At which biaxial strain in the (001) plane does the mean nearest-neighbour distance of WMoN2 (Cc) come to 2.159 Å, to within 0.001 Å? We answer this question with PBE calculations in VASP. Only the settings -3, -2, -1 and 0 % may be used for runs. Intermediate values are not accessible.

The first run, at 0 %, gives 2.165 Å.

Because stretching a crystal usually moves its atoms apart, a result that is too high tells us on which side of the current setting to look. The next run uses -2 % and yields 2.154 Å.

Drawing a straight line through the two most recent points, we expect the target at roughly -1.1 %. The closest setting we can use is -1 %. It gives 2.159 Å.

This lies within the tolerance of the target, and the search ends here after three runs.

The runs described above are collected in the following table, in the order in which they were carried out.

```
strain (%)  mean nearest-neighbour distance (Å)
0                                         2.165
-2                                        2.154
-1                                        2.159
```